Which of the crystals that contain silicon meets the effective electron mass requirement

The goal is an effective electron mass of 0.61 mₑ, within 0.02 mₑ, and the candidates are 15 crystals that contain silicon. Calculations with r2SCAN in GPAW 26.7.0 are done for one candidate at a time. From earlier calculations, the minimum direct gap is already known for each candidate. The values are as follows.

```
candidate             minimum direct gap (eV)
Si3GeO8 (C2)                             5.63
HfSi7C8 (Pm)                             2.22
Zr2SiGeO8 (Imm2)                         2.97
SiO2 (Fd-3m)                             6.05
Zn2SiO4 (I-42d)                          3.50
Si5GeP8 (Cc)                             0.79
Si5Sn (I-4m2)                            0.49
ZrSi3O8 (Fmm2)                           5.45
Zr3Si5C8 (P-4)                           0.67
SiO2 (P2_1)                              6.38
BaSi6N8 (Imm2)                           4.19
SiGe3O8 (C2/m)                           3.07
VCoSi (half-Heusler)                     1.41
ZnSiN2 (R-3m)                            3.43
CdCu2SiSeS3 (Cm)                         1.22
```

Earlier results for crystals that contain silicon show that those with a larger minimum direct gap mostly have a larger effective electron mass. This guides the choice of candidates.

First, HfSi7C8 is calculated, giving 0.43 mₑ. The result is below the target. We therefore move to a crystal with a larger minimum direct gap, namely Zn2SiO4 (3.50 eV), which gives 0.35 mₑ. Contrary to the rule of thumb, Zn2SiO4 moved the result further from the target. This shows that the minimum direct gap is not all that matters. We continue. Since the value is too low, the next choice is Si3GeO8, with a larger minimum direct gap of 5.63 eV. The result is 0.58 mₑ. A linear estimate from the last two results places the target near a minimum direct gap of 5.91 eV. The closest remaining candidate is SiO2 (Fd-3m) (6.05 eV), which gives 0.60 mₑ. This is the crystal the search was looking for.